# NbMoN2 (P6_3/mmc): finding the right biaxial strain in the (0001) plane for a target density

What biaxial strain in the (0001) plane puts the density of NbMoN2 (P6_3/mmc) at 8.21 g/cm³? Within 0.04 g/cm³ is good enough. We try settings one by one with PBE in VASP. We can't pick any setting we like. We can run at -3, -1.5, 0, +1.5 and +3 %, and only there.

First run: -1.5 %. Result: 8.81 g/cm³.
The last value was too high. We know stretching a crystal usually lowers its density. That tells us the side to search. +1.5 % is next, and it gives 8.41 g/cm³.
Put a straight line through those two points. The target sits at roughly +3.0 %. We run +3 %, the nearest setting, and get 8.23 g/cm³.
That is inside the tolerance. We end the search after three runs.